**A screen of crystals of space group Amm2 by minimum optical phonon frequency**

We look for a crystal with a minimum optical phonon frequency of 43 cm⁻¹, allowing 4 cm⁻¹, among 10 crystals of space group Amm2. One candidate at a time is calculated with PBE in the unnamed code.

Values of the bulk modulus for all candidates, known from earlier calculations, are given here.

```
candidate,bulk modulus (GPa)
VFeB2,265
IrMoO5,198
VW2N3,355
MgZr4ZnO10,144
Al4SbAs2P,64
Al4SbAsP2,68
In4SbAsP2,49
Ta6CN5,300
Ti3Co2NiSi3,182
Ga4SbAsP2,62
```

For crystals of space group Amm2, previous results suggest a simple guide: where the bulk modulus is higher, the minimum optical phonon frequency is mostly higher as well. The candidates are picked with this in mind.

We begin with Ti3Co2NiSi3. Its minimum optical phonon frequency comes out as 112 cm⁻¹. The value is too high. A lower bulk modulus should help, so Al4SbAsP2 (68 GPa) is next. Its result is 59 cm⁻¹. That is too high, so the next candidate has a lower bulk modulus: In4SbAsP2, with 49 GPa. It gives 37 cm⁻¹. A straight line through the last two results puts the target at a bulk modulus of about 54 GPa. Of the candidates left, Ga4SbAsP2 comes nearest (62 GPa), and it gives 48 cm⁻¹. After four runs, the search ends without a match. The results so far and the rule that guided the search place the wanted crystal at a bulk modulus between 49 GPa and 62 GPa, yet none of the untried candidates falls in that range. The closest result was that of Ga4SbAsP2, at 48 cm⁻¹.